### Exercise: screening crystals that contain lithium for a chosen formation energy

I look among 12 crystals that contain lithium for one with a formation energy of -2.30 eV/atom, within 0.08 eV/atom. Each candidate is calculated separately with LDA in Quantum ESPRESSO.

The table below lists the mean nearest-neighbour distance of each candidate, taken from earlier calculations.

| candidate | structure | mean nearest-neighbour distance (Å) |
|---|---|---|
| LiInO | P4/mmm | 2.1143 |
| LiAgS | Cmcm | 2.3694 |
| LiAl2Pt | Heusler | 2.5916 |
| RbLiS | P4/nmm | 2.7312 |
| LiNbO3 | R-3 | 1.9241 |
| LiPbH3 | cubic perovskite | 1.9976 |
| LiAl2Ru | Heusler | 2.5651 |
| NaLiO | P6_3/mmc | 2.0777 |
| LiNbFeO4 | Imma | 1.9763 |
| K2Li8TaNbO10 | P1 | 1.9530 |
| LiLaSb2O7 | I-4m2 | 2.0222 |
| Li4I3Br | Pm-3m | 2.8503 |

Earlier results for crystals that contain lithium show that those with a larger mean nearest-neighbour distance mostly have a higher formation energy. I use this to choose the next candidate.

I begin the search with LiNbO3 and obtain -2.88 eV/atom.

I need a higher value, so I go to a crystal with a larger mean nearest-neighbour distance. For LiInO, with 2.1143 Å, I get -1.34 eV/atom.

By a straight line through the two latest results, the target should lie at a mean nearest-neighbour distance near 1.9957 Å. The remaining crystal closest to this is LiPbH3 (1.9976 Å). Its result is 0.06 eV/atom.

With LiPbH3 I am further from the target than before, against the rule of thumb. Mean nearest-neighbour distance is not all that matters here, and I keep searching. Since the value is too high, I move to K2Li8TaNbO10, whose mean nearest-neighbour distance is smaller at 1.9530 Å. The result is -2.57 eV/atom.

Too low. The next candidate should have a larger mean nearest-neighbour distance, so I pick LiNbFeO4 (1.9763 Å), which gives -2.31 eV/atom.

With this result I have found the crystal I was looking for.